Among 16 crystals that contain gallium, one with a mean nearest-neighbour distance of 2.379 Å, within 0.030 Å, is sought. Calculations use r2SCAN in the unnamed plane-wave code, for one candidate at a time. The known mean atomic mass of the candidates is as follows.

| candidate | mean atomic mass (u) |
|---|---|
| AlGaPN (P222_1) | 35.42 |
| Ga3SbAsP (Imm2) | 72.80 |
| NbGaGe2 (P6_3mc) | 76.97 |
| AlGa2InP4 (R3m) | 50.64 |
| ScAlGa (Imma) | 47.22 |
| AlGaInSb3 (P3m1) | 96.13 |
| Ga2In2Sb2AsP (Cm) | 89.81 |
| TaGa3 (I4/mmm) | 97.53 |
| AlGaIn2O6 (Cm) | 42.23 |
| LaGa3Pt (I4mm) | 108.63 |
| Al2GaB3P6 (P3m1) | 28.50 |
| Sc3GaN4 (C2/m) | 32.58 |
| Al2GaP3 (P3m1) | 36.10 |
| Sc3AlGaInN6 (Cm) | 35.87 |
| GaIn2As2N (P3m1) | 77.20 |
| Ti12GaIn2Sn (P-6m2) | 62.03 |

Earlier work on crystals that contain gallium shows a trend. A higher mean atomic mass mostly comes with a larger mean nearest-neighbour distance. The next candidate is chosen with this in mind. The first candidate is ScAlGa. Its mean nearest-neighbour distance comes out at 2.787 Å. The value exceeds the target. A lower mean atomic mass is called for. Al2GaB3P6 has 28.50 u and gives 2.100 Å. A linear estimate from the last two results points to a mean atomic mass near 36.10 u. The closest remaining candidate is Al2GaP3 (36.10 u). Its result is 2.368 Å. The crystal matches the target within the tolerance. The search ends.